# A screen of crystals that contain manganese by volume per atom

Among 12 crystals that contain manganese, the question is which has a volume per atom of 29.6 Å³, within 0.6 Å³. To answer it, candidates are calculated in turn with PET-OMat-S+D3(BJ) in UPET 0.3.1.

The mean atomic mass of each candidate is already known and is listed in the table below.

| candidate | structure | mean atomic mass (u) |
|---|---|---|
| MnCdS2 | Cm | 57.87 |
| MgMnSe2 | Cm | 59.30 |
| MnZnTe2 | Cm | 93.88 |
| Cs2MnH3F3 | Fmm2 | 42.31 |
| MnBi2Te2Se2 | R-3m | 126.58 |
| MnReS4 | P-1 | 61.56 |
| BaSrMnWO6 | R-3m | 55.97 |
| MnBiSbTe4 | R3m | 128.01 |
| Lu2MnS4 | spinel | 76.16 |
| MnH4SCl2O | C2 | 19.77 |
| CsNaMnH6 | F-43m | 24.10 |
| Ca2TiMn2O8 | C2/m | 28.15 |

Within crystals that contain manganese, the volume per atom has mostly been larger where the mean atomic mass is higher, according to earlier results. This rule, limited to crystals that contain manganese, steers the choice of candidates.

The first candidate is MnBi2Te2Se2, with a volume per atom of 28.4 Å³.

Since the result lies below the target, we turn to a crystal with a higher mean atomic mass. This is MnBiSbTe4, at 128.01 u, and it gives 30.0 Å³.

This crystal is the one that was looked for, so the search ends here.